The question here is which of 13 crystals that contain gallium has a volume per atom of 23.7 Å³, within 0.5 Å³. We calculate the volume per atom one candidate at a time with PBE in VASP. For every candidate we already know the mean atomic mass, listed below.

```
candidate      structure  mean atomic mass (u)
YGa4Co              Cmcm                    71
Al4Ga4AsN7            Pm                    35
LaCrGa4             Pmma                    78
GaIn5Sb6              Pm                   115
Ta6GaPb             Pm-3                   170
GaO          zinc blende                    43
Y3Ga8CoRh2          Immm                    78
Ga4GeO8             C2/m                    37
Al2Ga2AsP3           R3m                    45
GaCuO2               R3m                    41
AlGa2B3P3N3         P31m                    28
Al2Ga2SbAs3          R3m                    67
SrGa9Ni2          P6/mmm                    69
```

Earlier results give a useful rule for crystals that contain gallium: where the mean atomic mass is higher, the volume per atom is mostly larger as well. We let this guide the choice.

Starting with Ga4GeO8, the volume per atom is 11.4 Å³.

As the result falls short of the target, GaIn5Sb6, with a higher mean atomic mass of 115 u, is calculated next and gives 35.4 Å³.

The result exceeds the target, so a lower mean atomic mass is needed. Al2Ga2AsP3 has 45 u and gives 21.5 Å³.

The linear estimate from the last two results is a mean atomic mass of about 56 u. We take Al2Ga2SbAs3 (67 u), the closest one left, and get 25.3 Å³.

One thing to write down before we move on: this search finished without a hit. The rule we searched by and the numbers so far both point to a mean atomic mass between 45 u and 67 u, yet none of the candidates left untried has one in that range. Of everything we ran, Al2Ga2SbAs3 came closest, at 25.3 Å³.